To find which of 12 crystals of space group P4/mmm reaches a longitudinal speed of sound of 7.0 km/s within 0.1 km/s, the candidates are calculated one by one with MACE-MPA-0 in MACE.

Earlier calculations give the mean nearest-neighbour distance of each candidate, as listed below.

| candidate | mean nearest-neighbour distance (Å) |
|---|---|
| HfTaNb2C4 | 2.26 |
| Al2NiRu | 2.56 |
| Sc2CN | 2.31 |
| MnAl2Ag | 2.64 |
| SrHfAl2O6 | 1.99 |
| TaAlCo2 | 2.53 |
| Fe8Co7Ni | 2.47 |
| MnFeNi6 | 2.50 |
| CsGeI2Br | 3.17 |
| TiTaNb2C4 | 2.23 |
| Y2ScAlO6 | 2.05 |
| Al2Co9Ge | 2.51 |

Earlier results for crystals of space group P4/mmm show that those with a larger mean nearest-neighbour distance mostly have a lower longitudinal speed of sound. This guides the choice among the candidates.

First, CsGeI2Br is calculated, giving a longitudinal speed of sound of 2.9 km/s. To bring the value up, the next candidate is Sc2CN, whose mean nearest-neighbour distance is smaller at 2.31 Å. The result is 8.8 km/s. Linear estimation from the last two results gives a mean nearest-neighbour distance of about 2.57 Å. Of the remaining crystals, Al2NiRu, at 2.56 Å, lies nearest, and it yields 7.0 km/s. With this result inside the tolerance, the search among crystals ends after three runs.